It was to be found at which pressure the refractive index at 193 nm of ZrHf2N2 (R3m) comes to 2.30, within 0.01. For this, calculations were run with r2SCAN-L in VASP 6.6.1. The settings at which runs are possible are limited to 0, 2.5, 5 and 10 GPa.

At 0 GPa, the first run gave 2.24.

Since the first run already used an extreme setting and its value came out too low, the search could only continue in one direction. The next run was made at 2.5 GPa, which gave 2.30. This lies within the tolerance, and the search was stopped after two runs.